Out of 14 crystals of the WC type, which one has a maximum zone-centre phonon frequency without LO shift of 250.5 cm⁻¹ within 20.0 cm⁻¹? Candidates are calculated one at a time with PET-MAD-S 1.6 in UPET to answer this.

Here are the values of volume per atom for the candidates, all from earlier calculations:

```
candidate  volume per atom (Å³)
AlIn                      20.93
HgPb                      28.20
InAg                      20.65
NbN                       10.96
AlRu                      13.91
TaC                       11.55
NbC                       11.66
MoC                       10.39
NbAs                      17.49
SrLa                      42.57
CuRu                      12.80
LiPb                      23.29
ZnPb                      24.43
TaAs                      17.35
```

For crystals of the WC type, earlier results show that the maximum zone-centre phonon frequency without LO shift is mostly lower where the volume per atom is larger, so the search follows that trend.

Starting with InAg, the calculation gives 143.8 cm⁻¹.

Being too low, this calls for a candidate with a volume per atom that is smaller. AlRu, at 13.91 Å³, gives 359.5 cm⁻¹.

Drawing a straight line through the two most recent results suggests a volume per atom near 17.32 Å³, so the next candidate is TaAs, with 17.35 Å³, which yields 253.3 cm⁻¹.

This is the one we were after, which ends the search after three runs.